Question: at which biaxial strain in the (0001) plane does the volume per atom of CoO (R-3m) reach 8.691 Å³, within 0.009 Å³? Calculations with PBEsol in GPAW are used to find out. The available settings are -1, -0.5, 0, +0.5 and +1 %, and no others can be run.

At +0.5 % the result is 8.829 Å³. So far the value is too high. Known from physics: stretching a crystal usually gives it more volume. Next run uses -0.5 % and gives 8.734 Å³. A straight line through the last two runs reaches the target at about -0.95 %. The nearest available setting is -1 %, which gives 8.685 Å³. Target reached, and the search ends after three runs.